Question: which of 11 crystals of four elements has a maximum zone-centre phonon frequency without LO shift of 339 cm⁻¹, within 10 cm⁻¹? The maximum zone-centre phonon frequency without LO shift is calculated for one candidate at a time with SevenNet-0 in SevenNet.

Earlier calculations give the following bulk modulus for the candidates.

| candidate | structure | bulk modulus (GPa) |
|---|---|---|
| La4InSi4Sn | P4/m | 60.0 |
| ZnGa4CdO8 | C2/m | 173.8 |
| Si4GeSnN8 | Pm | 175.7 |
| TiNb3CN3 | R3m | 284.0 |
| La3Fe4Os4B6 | Fmm2 | 200.1 |
| Ba2ZrRuO6 | P4/mmm | 149.2 |
| HfTi2MoO8 | C2/m | 191.3 |
| TiSiPb2O6 | P4/mmm | 174.9 |
| Al6CoNi3Rh2 | Pmm2 | 160.0 |
| PtPb3Te2Se2 | Pm | 29.4 |
| HfTiNb2Si8 | Cm | 143.8 |

For crystals of four elements, bulk modulus and maximum zone-centre phonon frequency without LO shift have mostly risen together in earlier results: a higher bulk modulus, a higher maximum zone-centre phonon frequency without LO shift. Candidates are picked accordingly. Run 1: TiSiPb2O6. Result 679 cm⁻¹. The result is too high. The next candidate is PtPb3Te2Se2, with a lower bulk modulus of 29.4 GPa. It gives 210 cm⁻¹. A linear estimate through the last two points gives a bulk modulus of about 69.4 GPa. Candidate La4InSi4Sn (60.0 GPa) is nearest and gives 353 cm⁻¹. No crystal found. The results and the search rule place the bulk modulus of the wanted crystal between 29.4 GPa and 60.0 GPa. None of the remaining untried candidates lies in that interval. Nearest value: 353 cm⁻¹, for La4InSi4Sn.